Among 13 crystals with the half-Heusler structure, I looked for one with an elastic constant C44 of 12.7 GPa, within 2.0 GPa, calculating the elastic constant C44 with MACE-MPA-0 in MACE for one candidate at a time. The following table gives the mean nearest-neighbour distance of the candidates, taken from earlier calculations.

| candidate | mean nearest-neighbour distance (Å) |
|---|---|
| CaLiBi | 3.1132 |
| ScPdSn | 2.7918 |
| HfRuSi | 2.6107 |
| HfNiGe | 2.5360 |
| TiFeP | 2.3745 |
| VPtSi | 2.5058 |
| YNiBi | 2.8158 |
| HfCoBi | 2.6846 |
| NiReSb | 2.5439 |
| PdMoSi | 2.5190 |
| NbPtSi | 2.5894 |
| VCoSi | 2.3690 |
| TaPtSi | 2.5798 |

In earlier results for crystals with the half-Heusler structure, the mean nearest-neighbour distances and elastic constants C44 mostly move in opposite directions, a larger mean nearest-neighbour distance going with a lower elastic constant C44. I used this when choosing among the candidates. The first calculation, for HfRuSi, gave 41.0 GPa. As the value was too high, I moved to ScPdSn, whose mean nearest-neighbour distance of 2.7918 Å is larger. It gave 33.2 GPa. To bring the value down, the next crystal needed a larger mean nearest-neighbour distance. I took CaLiBi, with 3.1132 Å, and the result was 13.4 GPa. This is the crystal I was looking for, so the search ends here.